The question was at which biaxial strain in the (001) plane the strain normal to the plane of MgO (rock salt) reaches 1.12 %, to within 0.10 %. I've tried to answer it with PET-OMAD-S calculations in UPET. I should mention that I'm limited to -1.6, -0.8, +0.8 and +1.6 %, and runs at any other setting aren't possible.

To begin with I did a run at +1.6 % and got −0.98 %. Because a crystal that is stretched in a plane usually gets thinner across it, a value that is too low tells you which side of the range to search. I therefore went to −0.8 % and got 0.53 %. Drawing a straight line through the last two results gives about −1.74 % for the target. The closest setting I could use was −1.6 %, and there the result was 1.08 %. That falls within the tolerance, so no further runs were needed.